The target is a volume per atom of 18.686 Å³ for ZrW2 (cubic Laves), with a tolerance of 0.030 Å³. The setting varied is biaxial strain in the (001) plane. Each run is a PBE calculation in Quantum ESPRESSO. Only -3.6, -2.4, -1.2 and 0 % can be used as settings.

The first run, at −3.6 %, gives 18.049 Å³.

So far the result is too low. Since stretching a crystal usually gives it more volume, the search moves to −1.2 %. The value there is 18.476 Å³.

A linear estimate from the last two runs puts the target near 0.0 %. The run is made at 0 %, the closest available setting. The result is 18.693 Å³.

That is within the allowed distance from 18.686 Å³. The search is complete.

All runs described above are listed below in the order they were made.

\begin{tabular}{lr}
\hline
strain (\%) & volume per atom (Å³) \\
\hline
-3.6 & 18.049 \\
-1.2 & 18.476 \\
0 & 18.693 \\
\hline
\end{tabular}